**Screening crystals of three elements for a chosen effective electron mass**

We have 13 crystals of three elements, and we want the one whose effective electron mass comes to 0.128 mₑ, give or take 0.020 mₑ. Each candidate gets its own MS2 calculation in VASP 6.6.1. Before any of this, the structures had already been relaxed with PBE. From earlier calculations, we already know the band gap of each candidate:

| candidate | structure | band gap (eV) |
|---|---|---|
| Ba2Bi2O5 | P2_1/c | 2.1 |
| Al7BN8 | P3m1 | 4.3 |
| Si4SnC5 | Imm2 | 1.1 |
| TiGeO4 | Pmn2_1 | 1.9 |
| GeCO4 | F-43m | 3.2 |
| MgSiN2 | Pna2_1 | 4.3 |
| Mg5HgO6 | P2/m | 1.5 |
| Ga3InN4 | Pm | 0.8 |
| Pb2SeS | Pmm2 | 0.6 |
| Si2GeN4 | Pm | 3.7 |
| CaCdF4 | P4/mmm | 4.3 |
| GeSnO4 | F-43m | 2.1 |
| Hg2As3I | C2/c | 0.8 |

Earlier results for crystals of three elements show that those with a larger band gap mostly have a larger effective electron mass, and we use this to guide the choice.

Our first choice is CaCdF4, and we get 0.505 mₑ. The result exceeds the target, so a smaller band gap is needed. Si4SnC5 has 1.1 eV and gives 0.294 mₑ. Too high. Pb2SeS, whose band gap is 0.6 eV, is smaller in band gap and gives 0.137 mₑ. This result is close enough to 0.128 mₑ, which makes it the crystal we were after.